This memo tracks a search over 10 films that contain bismuth. Target ionisation energy: 5.03 eV, within 0.20 eV. Runs use PBEsol in VASP, one crystal at a time. Structures were not relaxed in these runs. They had been relaxed earlier with PBE. Earlier runs already give the band gap for all candidates. See the table.

| candidate | crystal structure | film | band gap (eV) |
|---|---|---|---|
| BaLiBi(10-10) | P-62m | 21.8 Å | 0.42 |
| Li3YBi2(10-10) | P-3m1 | 8.1 Å | 0.21 |
| AlBiO3(11-20) | R3c | 8.1 Å | 2.81 |
| BiSbTe2S(010) | C2/m | 8.4 Å | 0.91 |
| YBiO3(11-20) | P3m1 | 7.5 Å | 2.65 |
| BiVO4(110) | I4_1/amd | 10.5 Å | 2.48 |
| AgBiS(010) | Pnma | 6.6 Å | 0.49 |
| Ga2BiSb(11-20) | R3m | 8.9 Å | 0.25 |
| Li2NbBiO6(11-20) | R-3 | 10.5 Å | 0.78 |
| BiF3(100) | Pnma | 9.8 Å | 4.39 |

Earlier results on films that contain bismuth are used here. In that group, the ionisation energy is mostly higher where the band gap is larger. Run 1 is BiVO4(110). The ionisation energy comes out at 7.69 eV. Too high. Next is a crystal with a smaller band gap: Ga2BiSb(11-20), at 0.25 eV. It gives 4.31 eV. A linear estimate puts the target at about 0.73 eV in band gap. The nearest candidate left is Li2NbBiO6(11-20), with 0.78 eV. Result: 7.15 eV. By a straight line through the last two results, the target lies near 0.38 eV in band gap. BaLiBi(10-10) is closest at 0.42 eV. It gives 2.64 eV. The last two results, on a straight line, point to a band gap of about 0.61 eV. AgBiS(010) (0.49 eV) is nearest and gives 4.87 eV. That matches the target of 5.03 eV. This is the crystal sought.